Out of 10 crystals that contain nitrogen, we look for one with a band gap of 1.04 eV, within 0.20 eV, and compute the band gap one candidate at a time with r2SCAN+D3(BJ) in the unnamed plane-wave code. We don't relax the structures in these runs. That step uses r2SCAN, a different method, and happens first. We already know the mean atomic mass of every candidate, so we list it here:

```
candidate           mean atomic mass (u)
Si3N4 (P6_3/m)                      20.0
Ga6As3P2N (Cm)                      59.9
SiGe3N4O2 (P1)                      33.4
ZrTi2TaN4 (C2/m)                    53.0
Si3GeN4O2 (P1)                      24.5
La3Si2N3O4 (I-4m2)                  48.2
Y4TaN5 (I4)                         60.7
AlGa3P2N2 (Cm)                      40.8
TiGe3N4O2 (P1)                      35.4
Y2ScGaN4 (Pm)                       43.6
```

Here the mean atomic mass helps us. For crystals that contain nitrogen, earlier results show that a higher mean atomic mass mostly means a smaller band gap, so we pick candidates accordingly. First up is Si3N4. It comes out at 4.99 eV. Too high. We move to a higher mean atomic mass and take La3Si2N3O4, whose mean atomic mass is 48.2 u. It gives 1.44 eV. Fitting a straight line to the last two results, we land at a mean atomic mass of roughly 51.4 u. Among those left, ZrTi2TaN4 is closest with 53.0 u, and it gives 0.00 eV. Here the search comes up empty. The rule and the data so far tell us to look for a mean atomic mass between 48.2 u and 53.0 u. We go through the remaining candidates, and none of them lies there. Of all the results, the value for La3Si2N3O4, 1.44 eV, comes nearest.